At which strain along [1-100] under uniaxial stress does the volume per atom of ZnCdTeSe (R3m) reach 28.20 Å³, within 0.01 Å³? Calculations with Stillinger-Weber in LAMMPS can answer this. Runs were possible at a fixed set of settings only. These were 0, +0.5, +1 and +1.5 %.

The first run is at 0 %. It gives 28.07 Å³. The current value is too low. Here the physics helps, since stretching a crystal usually gives it more volume. The next setting is therefore +0.5 %. It gives 28.13 Å³. A linear estimate puts the target at roughly +1.08 %. We try +1 %, the nearest setting, and get 28.20 Å³. Done. At +1 %, we get 28.20 Å³. In total, the search needed three runs.

The table below lists every run described above, in the order they were made.

<table>
<tr><th>strain (%)</th><th>volume per atom (Å³)</th></tr>
<tr><td>0</td><td>28.07</td></tr>
<tr><td>0.5</td><td>28.13</td></tr>
<tr><td>1</td><td>28.20</td></tr>
</table>